Goal: a mean nearest-neighbour distance of 2.506 Å ± 0.002 Å for Cu6Pt (R-3m), by varying the biaxial strain in the (0001) plane. Calculations: EAM, LAMMPS. The calculations can be run at -3, -2, -1 and 0 % and at no other setting.

The run at 0 % comes out at 2.551 Å. So far the value is too high, and stretching a crystal usually moves its atoms apart. This points to -1 %, giving 2.550 Å. The trend is right but too small, so -3 % follows and gives 2.507 Å. This lies within the tolerance. Done after three runs.